At which pressure does the volume per atom of TaNbSe5 (Cmcm) reach 39.1 Å³, within 0.2 Å³? Calculations with PBE in SIESTA answer this. No setting other than 0, 1, 2 and 3 GPa can be run.

A first calculation at 0 GPa yields 40.0 Å³. The current value is too high. Pressure lowers the volume per atom, so 2 GPa is the next choice, and it gives 37.9 Å³. From a straight line through the last two runs, the estimate is 0.9 GPa. The run at 1 GPa, nearest to it, gives 39.0 Å³. The result is within tolerance, which ends the search after three runs.